The aim is to find which of 12 crystals of space group Im-3m has a bulk modulus of 33 GPa, to within 8 GPa. The bulk modulus is calculated for one candidate at a time with PET-MAD-S 1.6 in UPET 0.3.1. The mean nearest-neighbour distance of each candidate is known from earlier calculations and is listed below.

| candidate | mean nearest-neighbour distance (Å) |
|---|---|
| TiV3Rh12 | 2.66 |
| YSc3Cu4 | 2.86 |
| Sc4CuAu3 | 2.91 |
| La4Mg3Zn | 3.40 |
| V3W5 | 2.69 |
| Cs4Sn3PbI12 | 3.38 |
| Al4Co3Ru | 2.49 |
| La4MgZn3 | 3.29 |
| MgSc3Ag4 | 2.95 |
| Cs4ZnCl6 | 2.85 |
| Mg4Ag3Au | 2.85 |
| Lu3ScAg4 | 3.03 |

For crystals of space group Im-3m, previous results indicate that the bulk modulus is mostly lower where the mean nearest-neighbour distance is larger, and the search makes use of this.

A first calculation, for TiV3Rh12, returns 233 GPa. With the value above the target, a candidate with a larger mean nearest-neighbour distance is needed, and La4Mg3Zn (3.40 Å) gives 34 GPa. The answer is La4Mg3Zn, with 34 GPa, found after two runs.